Searching films that contain tantalum for a crystal with a target density of states near the Fermi level

This search looks through 15 films that contain tantalum for a density of states near the Fermi level of 0.92 states/eV per atom, within 0.02 states/eV per atom. I ran PBEsol calculations in the unnamed code for one candidate after another.

The table below gives the mean nearest-neighbour distance of each candidate, taken from earlier calculations.

| candidate | crystal structure | film | mean nearest-neighbour distance (Å) |
|---|---|---|---|
| TaNb3Ru4(010) | Cmmm | 17.8 Å | 2.629 |
| TaMoN(110) | P4/nmm | 6.5 Å | 2.121 |
| TaWMoP3(11-20) | P3m1 | 6.5 Å | 2.405 |
| Hf2Ta3C5(010) | Immm | 6.8 Å | 2.183 |
| ScTaC2(11-20) | R-3m | 4.8 Å | 2.154 |
| Ta2WCN2(010) | Amm2 | 8.8 Å | 2.142 |
| ZrTa2Si3C6(11-20) | – | 10 Å, Zr at the surface | 1.918 |
| HfTaC2(11-20) | R-3m | 6.4 Å | 2.111 |
| TaGe2(0001) | – | 9 Å, Ge at the surface | 2.608 |
| Ta2RuW(110) | P4/mmm | 11.2 Å | 2.673 |
| Ta8Au(110) | I4/mmm | 20.4 Å | 2.805 |
| TaNbAsP(010) | Imm2 | 6.8 Å | 2.498 |
| ZrTa2C3(10-10) | P-3m1 | 8.3 Å | 2.085 |
| ZrTi2TaSi4(100) | – | 10 Å, Ta at the surface | 2.549 |
| TaNb3N4(100) | Imm2 | 5.9 Å | 2.062 |

For films that contain tantalum, earlier results show that a larger mean nearest-neighbour distance mostly goes with a higher density of states near the Fermi level, and I choose the next candidate on that basis. I started with TaWMoP3(11-20) and obtained 0.88 states/eV per atom. To bring the value up, I picked TaNbAsP(010), with a larger mean nearest-neighbour distance (2.498 Å), and got 0.57 states/eV per atom. The result for TaNbAsP(010) moved away from the target, against the rule of thumb, so mean nearest-neighbour distance alone does not settle the matter. I continued the search. Since the value falls short of the target, I took Ta2RuW(110), whose mean nearest-neighbour distance is larger at 2.673 Å. The result was 0.76 states/eV per atom. The result is below the target. Next came Ta8Au(110), with a larger mean nearest-neighbour distance of 2.805 Å, which gave 0.91 states/eV per atom. For Ta8Au(110) I obtained 0.91 states/eV per atom, which meets the target. In total I needed four runs.